Using CP2K 2026.2 with PBE+D3(BJ), runs at several values of the biaxial strain in the (001) plane are made until the density of Al3InAs2P2 (Pm) is within 0.006 g/cm³ of 3.578 g/cm³. Runs are available only at the following settings: 0, +0.8, +1.6 and +2.4 %.

The search starts at +0.8 %, which gives 3.665 g/cm³. At this point the value is too high. We know that stretching a crystal usually lowers its density. Following that, the next choice is +1.6 %, and the result is 3.622 g/cm³. Drawing a straight line through the last two results puts the target near +2.42 %. The closest setting on offer is +2.4 %, and it gives 3.580 g/cm³. That is within the tolerance of the target, so the search ends after three runs in total.

Each run described above appears in the table below, in the order in which it was carried out.

\begin{tabular}{lr}
\hline
strain (\%) & density (g/cm³) \\
\hline
0.8 & 3.665 \\
1.6 & 3.622 \\
2.4 & 3.580 \\
\hline
\end{tabular}